Among 13 crystals that contain tantalum, we look for one with a formation energy of -0.67 eV/atom within 0.10 eV/atom, calculating the formation energy with PBE in SIESTA for one candidate at a time. For each candidate, the mean nearest-neighbour distance is already known from earlier calculations:

| candidate | mean nearest-neighbour distance (Å) |
|---|---|
| TiTaAlC (R3m) | 2.329 |
| Ta3Nb4P7 (C2/m) | 2.488 |
| Ba2TaGaO6 (P4/mmm) | 2.164 |
| TaAlO4 (P-4m2) | 1.926 |
| TaInSe4 (Cmmm) | 2.598 |
| Ta3GeSnC3 (R3m) | 2.152 |
| TaAlCo2 (P4/mmm) | 2.533 |
| TaSbSe5 (I4mm) | 2.527 |
| TaRuWMo (F-43m) | 2.747 |
| TaInS2 (P6_3/mmc) | 2.596 |
| TiTaC2 (P4/mmm) | 2.199 |
| TiTaO4 (I4_1md) | 1.999 |
| TaNbP2O10 (Pm) | 1.668 |

For crystals that contain tantalum, earlier results link a larger mean nearest-neighbour distance to a mostly higher formation energy, and the search relies on this link.

1. The search starts at TiTaC2, whose formation energy is -0.88 eV/atom.
2. Since the result is too low, the next candidate has a larger mean nearest-neighbour distance. We choose TiTaAlC (2.329 Å) and obtain -0.64 eV/atom.

With this value within the tolerance, the search has found its crystal after two runs.